Question: which of these 12 films with (11-20) faces that contain nitrogen reaches a work function of 4.531 eV, within 0.040 eV? I answer it by calculating candidates one by one with PBEsol in VASP. From earlier calculations, the candidates have the following mean nearest-neighbour distances.

| candidate | crystal structure | film | mean nearest-neighbour distance (Å) |
|---|---|---|---|
| HfTiN2(11-20) | P-6m2 | 9.1 Å | 2.08 |
| TiN(11-20) | WC type | 7.2 Å | 2.02 |
| Ru2N(11-20) | R-3m | 6.8 Å | 2.02 |
| VWCN(11-20) | R3m | 4.5 Å | 1.99 |
| SrCaN(11-20) | – | 7 Å, Sr at the surface | 2.28 |
| ZnSiN2(11-20) | R-3m | 4.2 Å | 1.92 |
| ZrMoN2(11-20) | P-6m2 | 7.5 Å | 2.09 |
| Ti2CN(11-20) | R-3m | 4.5 Å | 2.07 |
| Ti4CN3(11-20) | R-3m | 6.0 Å | 2.00 |
| Ga2CuSiN4(11-20) | P-6m2 | 6.4 Å | 1.84 |
| ZrRuN2(11-20) | R-3m | 4.9 Å | 2.12 |
| CrMoCN(11-20) | P3m1 | 8.3 Å | 1.97 |

In earlier results for films with (11-20) faces that contain nitrogen, the work function is mostly smaller when the mean nearest-neighbour distance is larger. This tells me which candidate to try.

I begin with Ti2CN(11-20) and get a work function of 3.875 eV. Since that falls short, I pick CrMoCN(11-20), with the smaller mean nearest-neighbour distance of 1.97 Å. Its result is 4.277 eV. Linear estimate: a mean nearest-neighbour distance of about 1.91 Å. Among the remaining crystals ZnSiN2(11-20) is closest, with 1.92 Å, and I find 4.514 eV. This crystal meets the requirement, and the search ends.